This section asks which strain along [0001] under uniaxial stress gives TaAl10Cu (R-3) a mean nearest-neighbour distance of 2.764 Å, within 0.003 Å. Each run is a PET-OMat-S calculation in UPET. Runs can be carried out at -2, -1, 0, +1 and +2 % but not in between or beyond these settings.

The search begins at 0 %, with a result of 2.750 Å. So far the value is too low. Since stretching a crystal usually moves its atoms apart, the next run moves to the side that this points to, with +1 %, and gives 2.764 Å. The result falls within the tolerance, which completes the search in two runs.